I wanted to find out which of 14 films that contain tellurium had an electron affinity of 4.180 eV, within 0.050 eV. The candidates were calculated one at a time with PBE in VASP.

The following table gives the band gap of the candidates, which had been calculated earlier.

| candidate | crystal structure | film | band gap (eV) |
|---|---|---|---|
| Pb3Te2S(10-10) | P-3m1 | 7.8 Å | 0.565 |
| MgHgTeSe(11-20) | R3m | 11.2 Å | 1.118 |
| AgSnTeSe(11-20) | R3m | 8.4 Å | 0.252 |
| MgCd3Te2Se2(11-20) | P3m1 | 4.5 Å | 2.336 |
| Zn4CdTe2S3(11-20) | R3m | 4.1 Å | 2.505 |
| Sn4PbTe5(110) | I4/mmm | 12.9 Å | 0.612 |
| ZnTe(110) | zinc blende | 6.5 Å | 1.699 |
| Zn3Te2Se(10-10) | – | 11 Å, Se at the surface | 1.397 |
| ZnCd2Te3(100) | I-4m2 | 6.9 Å | 1.456 |
| Cd3TeSeS(010) | Cm | 4.4 Å | 1.998 |
| Hg3TeSeS(11-20) | P3m1 | 4.5 Å | 1.203 |
| Mg2TeS(010) | Cm | 10.8 Å | 2.296 |
| HgWTeO6(100) | P-42_1m | 5.3 Å | 2.991 |
| Sr3Cd3Ge3Te8S4(100) | – | 13 Å, S at the surface | 0.795 |

For films that contain tellurium, earlier results had shown that a larger band gap mostly went with a smaller electron affinity. The next candidate was chosen with this in mind.

The search began with Cd3TeSeS(010). Its electron affinity came out as 3.721 eV. Because the result was too low, the search turned to a smaller band gap. Hg3TeSeS(11-20), with a band gap of 1.203 eV, gave 4.158 eV. The result was within the tolerance, so this crystal was the one looked for.